# Search over biaxial strain in the (111) plane for the volume per atom of HgSe (zinc blende)

For HgSe (zinc blende), the biaxial strain in the (111) plane is sought at which the volume per atom equals 31.5 Å³ to within 0.1 Å³. The runs are done with MACE-MPA-0 in MACE 0.3.16. Runs are available only at -2.4, -1.2, 0, +1.2 and +2.4 %.

The run at 0 % comes first and gives 31.1 Å³. It is known that stretching a crystal usually gives it more volume. The value so far being too low, +2.4 % was chosen next and gave 32.0 Å³.

A linear estimate points to roughly +1.1 %, so the next run is at the nearest setting, +1.2 %. It gives 31.6 Å³. This lies within the tolerance of the target, so the search ends.